Let us find, among 12 films that contain silicon, one whose minimum direct gap is 3.9 eV within 0.1 eV. We calculate the candidates one by one with PBEsol in the unnamed code.

The table below lists the mean nearest-neighbour distance of each candidate, known from earlier calculations.

| candidate | crystal structure | film | mean nearest-neighbour distance (Å) |
|---|---|---|---|
| Sc2TiSiO7(010) | Cm | 4.3 Å | 1.771 |
| TiSiN2O(010) | Cc | 5.8 Å | 1.687 |
| Al2Ga2SiO8(001) | C2/m | 14.9 Å | 1.783 |
| SnSiO4(110) | C222_1 | 15.3 Å | 1.689 |
| SiO2(10-10) | P3_121 | 10.0 Å | 1.598 |
| SiGeN2O(001) | P2_1 | 9.6 Å | 1.700 |
| CuSiAsS(11-20) | R3m | 9.4 Å | 2.212 |
| TiSiO4(001) | P2_1 | 4.8 Å | 1.646 |
| ZnSiSb2(11-20) | R3m | 4.3 Å | 2.517 |
| MgSiN2(11-20) | P3m1 | 9.3 Å | 1.767 |
| ThHfSi2O8(100) | I-4m2 | 6.9 Å | 1.732 |
| Th5Si5Se4O16(110) | – | 13 Å, Se at the surface | 1.850 |

For films that contain silicon, earlier results show the mean nearest-neighbour distance and the minimum direct gap mostly moving in opposite directions, so a larger mean nearest-neighbour distance suggests a smaller minimum direct gap. That guides our choice. As a first try we take TiSiO4(001). The calculated minimum direct gap is 1.1 eV. This is too low, so a crystal with a smaller mean nearest-neighbour distance is chosen next: SiO2(10-10), with a mean nearest-neighbour distance of 1.598 Å. It gives 3.9 eV. So this crystal is the one we were looking for.